Runs with PBEsol in VASP are used to pin down the thickness of a film with (11-20) faces at which the density of states near the Fermi level of Al3Ni (R-3m) equals 0.533 states/eV per atom, to within 0.010 states/eV per atom. The set-up allows 4.2, 5.7, 7.1 and 8.5 Å only, so any answer has to come from one of these.

At 4.2 Å the calculation returns 0.653 states/eV per atom.

Value too high on the first run, at the limit of the range. With only one side left to try, 5.7 Å is the obvious next step. It returns 0.531 states/eV per atom. That is within the tolerance of the target, so the search stops here after two runs.